We searched for the biaxial strain in the (110) plane at which AlN (rock salt) had a band gap of 6.04 eV, allowing a deviation of 0.03 eV. All runs used G0W0@PBE in ABINIT 10.8.3. The structures used here came from an earlier relaxation with r2SCAN. We restricted ourselves to -4.5, -3, -1.5 and 0 %, because no calculations could be carried out at any other setting.

As a starting point we chose 0 %. The result was 6.09 eV.

We had started at one end of the range, and the result there was already too high. Because no setting lay further out on that side, the search could only continue in the other direction. The next run used -3 % and returned 5.57 eV.

With the target between the results at -3 % and 0 %, we chose -1.5 % as the next setting. It gave 5.96 eV.

The search ended without a setting that worked. The target of 6.04 eV lay between the results for -1.5 % and 0 %, which were neighbours among the available settings, but neither result was within the tolerance. The closer one was 0 %, with 6.09 eV. A straight line between the two results reached the target at about -0.6 %.

The following table summarizes each run described above, from the first to the last.

| strain (%) | band gap (eV) |
|---|---|
| 0 | 6.09 |
| -3 | 5.57 |
| -1.5 | 5.96 |